The target for AlN (wurtzite) is a mean nearest-neighbour distance of 1.865 Å, within 0.002 Å. The setting to find is the biaxial strain in the (0001) plane, and PBE+D3(BJ) calculations in VASP 6.6.1 are used for it. Calculations can be done at -2, -1, 0, +1 and +2 % and at no other setting.

The search begins at −1 %, with a result of 1.877 Å. We are too high at the moment. Since stretching a crystal usually moves its atoms apart, −2 % is the sensible next step. It comes out at 1.866 Å. That is within the tolerance, so the search stops here.